For SnS2 (single layer), we search for the biaxial strain in its plane that gives an ionisation energy of 6.88 eV within 0.01 eV, using PBE in VASP. The data set contains runs at 0, +1, +2 and +4 % only.

The first run, at 0 %, gives 6.81 eV. The search opens at the extreme setting, and the result falls short of the target. Settings on one side are all that is left, and the next run, at +1 %, yields 6.88 eV. With this result inside the tolerance, the search is complete.